The target is an ionisation energy of 4.22 eV, within 0.10 eV. There are 12 films with (110) faces to choose from. Each is calculated in turn with r2SCAN+D3(BJ) in the unnamed plane-wave code. The table below shows the mean nearest-neighbour distance for each candidate. The values come from earlier calculations.

```
candidate        crystal structure                     film  mean nearest-neighbour distance (Å)
SrCaSbI(110)                P4/mmm                    6.6 Å                               3.1885
Hf2InPt2Sb(110)              I-42d                    4.5 Å                               2.6244
Mg2V2O7(110)                  C2/m                   10.1 Å                               1.7631
ScGa2N3(110)                     –  10 Å, Sc at the surface                               1.9503
GaAlP2(110)                  I-42d                    9.6 Å                               2.3330
IrO2(110)                 I4_1/amd                    5.5 Å                               1.8641
Sr2SnO4(110)                  Cmce                    5.2 Å                               2.1190
Ga2InN3(110)                     –  10 Å, In at the surface                               1.9569
InCuSe2(110)                 I-42d                   10.2 Å                               2.4206
LiZnP(110)            half-Heusler                   18.3 Å                               2.4251
AlGa2N3(110)                     –  10 Å, Al at the surface                               1.8723
HfO2(110)                   P2_1/c                    3.6 Å                               1.9781
```

We choose candidates using a trend in earlier results for films with (110) faces. In these, the ionisation energy is mostly lower when the mean nearest-neighbour distance is larger. We start with IrO2(110), which gives 5.79 eV. The value exceeds the target. GaAlP2(110), whose mean nearest-neighbour distance is larger at 2.3330 Å, is calculated next. It gives 5.76 eV. The result is above the target. The next choice is Hf2InPt2Sb(110), with a larger mean nearest-neighbour distance of 2.6244 Å. It gives 4.13 eV. This matches the target of 4.22 eV. The search stops with this crystal.